Goal: find which of 13 crystals that contain indium comes to an effective electron mass of 0.09 mₑ, within 0.01 mₑ. I ran PBE in SIESTA 5.4.2, one candidate after another. I used structures that had already been relaxed with PBEsol.

I collected the band gap of the candidates from earlier calculations in this table:

| candidate | band gap (eV) |
|---|---|
| MgIn2S4 (spinel) | 1.840 |
| GaIn6P7 (R3m) | 0.645 |
| YIn3O6 (R3) | 2.002 |
| In8SiGeO16 (P-1) | 1.100 |
| AlGaIn6N8 (Cm) | 0.546 |
| ScAl2InO6 (P-3m1) | 2.976 |
| Y2AlInN4 (R3m) | 0.974 |
| ZnIn2S4 (spinel) | 1.500 |
| Al3In2As4P (Imm2) | 1.252 |
| Al3GaIn2N6 (Cm) | 1.842 |
| YInN2 (Cm) | 1.205 |
| Al2In3P5 (R3m) | 1.264 |
| AlGa3In2N6 (P31m) | 1.370 |

Earlier results for crystals that contain indium show that those with a larger band gap mostly have a larger effective electron mass. I used this to guide the choice. For Al3GaIn2N6, the first one I calculated, the effective electron mass is 0.20 mₑ. Too high. I moved to Al2In3P5, whose band gap is smaller at 1.264 eV, and got 0.38 mₑ. The result for Al2In3P5 moved away from the target, against the rule of thumb, so band gap is not all that counts. I continued the search. Since the result is above the target, I picked GaIn6P7, with a smaller band gap of 0.645 eV. Its result is 0.09 mₑ. That is close enough to 0.09 mₑ, so the search ends with this crystal.